Which of 12 crystals of three elements has an effective hole mass of 0.6 mₑ, within 0.1 mₑ? Effective hole mass is calculated one candidate at a time with PBE in GPAW 26.7.0. From earlier calculations, the candidates have the following minimum direct gaps.

\begin{tabular}{lr}
\hline
candidate & minimum direct gap (eV) \\
\hline
NbSbTe5 (Pm) & 0.559 \\
TaNbSe5 (Cm) & 0.684 \\
HfSi3O8 (C2/m) & 3.436 \\
Na3AuBr4 (I4/mmm) & 2.002 \\
MgHgTe2 (P6\_3mc) & 0.309 \\
ZrPb3F10 (Pmmm) & 3.423 \\
Na2ZnSe2 (Ibam) & 1.811 \\
CsPbCl3 (cubic perovskite) & 2.125 \\
Pb2SbBr (P3m1) & 0.673 \\
Cd5Se2S3 (Cm) & 0.725 \\
Ta2ZnO6 (P4\_2/mnm) & 2.866 \\
YTaO4 (P-4m2) & 2.800 \\
\hline
\end{tabular}

In earlier results for crystals of three elements, the effective hole mass is mostly larger when the minimum direct gap is larger. This is used to pick candidates.

YTaO4 first: 1.4 mₑ. This is too high, so a crystal with a smaller minimum direct gap is taken next: Na2ZnSe2, whose minimum direct gap is 1.811 eV. It gives 0.5 mₑ. This crystal lies within tolerance of the target, and the search is complete.